Let's find, for MgS (P6_3mc), the pressure at which the band gap is 3.774 eV, allowing 0.020 eV either way. The calculations are done with PBE in SIESTA 5.4.2. Before guessing, remember that the setting can only be 0, 1.5, 3, 4.5 and 6 GPa, because those are the runs we are able to do.

Our first run is at 0 GPa, and it returns 3.328 eV. Look at where we started: an end of the range, and the value was already too low. Only one direction is left, so we go to 1.5 GPa, which gives 3.454 eV. A linear estimate from the last two runs points to about 5.3 GPa. Taking the nearest available setting, 6 GPa, we get 3.771 eV. Here the result is inside the tolerance, and the search is done after three runs.